# The pressure at which PbSe (rock salt) reaches a given minimum direct gap

This part of the data set asks at which pressure the minimum direct gap of PbSe (rock salt) reaches 0.525 eV, within 0.010 eV. The answer comes from calculations with r2SCAN+rVV10 in VASP. The settings covered by the runs are 0, 1, 2 and 4 GPa. No other settings can be checked with this data.

At 0 GPa, the first calculation gives 0.581 eV. The first run used a setting at one end of the available range, and its value came out too high. Only settings on one side of it remain, so the next run uses 1 GPa. It gives 0.520 eV. That lies close enough to the target of 0.525 eV, so no further runs are needed.